### Selecting from films that contain tin by electron affinity

Which of the 11 films that contain tin reaches an electron affinity of 3.35 eV, within 0.03 eV? To answer this, HSEsol calculations in VASP 6.6.1 are run for one candidate at a time. Relaxation of the crystal structures had been done beforehand with PBEsol. Listed below is the band gap of every candidate, as obtained in earlier calculations.

\begin{tabular}{lrrr}
\hline
candidate & crystal structure & film & band gap (eV) \\
\hline
SnF2(001) & P2\_12\_12\_1 & 12.3 Å & 4.4 \\
Si3Sn(11-20) & R3m & 6.1 Å, H-capped & 2.0 \\
Sn2TeSe(11-20) & R-3m & 8.7 Å & 0.9 \\
SnTe(001) & rock salt & 9.4 Å & 0.5 \\
SnPb2S3(001) & Immm & 12.4 Å & 1.0 \\
Sn2Sb2Te5(010) & Cm & 12.4 Å & 0.8 \\
SnPbTeSe(11-20) & R3m & 8.8 Å & 1.1 \\
SnPbSe2(11-20) & R-3m & 4.3 Å & 1.7 \\
Si5Sn(11-20) & P3m1 & 7.9 Å, H-capped & 1.7 \\
SiGeSn(100) & C2/m & 18.6 Å, H-capped & 0.9 \\
Si3GeSn2(100) & I-4m2 & 8.3 Å, H-capped & 1.5 \\
\hline
\end{tabular}

Guiding the choice is a trend seen in earlier results for films that contain tin, where a larger band gap mostly goes with a smaller electron affinity.

Starting with Sn2Sb2Te5(010), the calculation gives 4.03 eV.

Too high. Next comes Si3Sn(11-20), whose band gap is larger, at 2.0 eV, and its result is 3.20 eV.

This is too low, so a crystal with a smaller band gap is next: SnPbSe2(11-20), with 1.7 eV. It gives 3.35 eV.

This crystal is the one the search was looking for, found after three runs.